# Matching a wanted mean nearest-neighbour distance within a set of crystals of three elements

Target: a mean nearest-neighbour distance of 3.085 Å, with a tolerance of 0.040 Å. Candidates: 12 crystals of three elements. Each is calculated in turn with PBE in VASP.

For each candidate, the mean atomic mass is known in advance:

| candidate | structure | mean atomic mass (u) |
|---|---|---|
| Hf3CN2 | C2/m | 96 |
| Al2AsP | Pmc2_1 | 40 |
| Mg2CdPb | Pmm2 | 92 |
| CoNi2Pt | C2/m | 93 |
| B3SbP2 | Imm2 | 36 |
| CsPbCl3 | cubic perovskite | 89 |
| ScGaGe | P6_3/mmc | 62 |
| Sb2Se8I | I422 | 91 |
| GeSn8C | Imm2 | 103 |
| CrMoB2 | I4_1md | 42 |
| Cr2MoN3 | Immm | 40 |
| NaAlH4 | I4_1/a | 9 |

The choice is guided by earlier results for crystals of three elements, where a higher mean atomic mass mostly went along with a larger mean nearest-neighbour distance.

Candidate one: Al2AsP. Result: 2.408 Å.

The result is below the target, which points to a crystal with a higher mean atomic mass. For CsPbCl3, with a mean atomic mass of 89 u, the value obtained is 3.095 Å.

This crystal meets the target, and the search ends after two runs.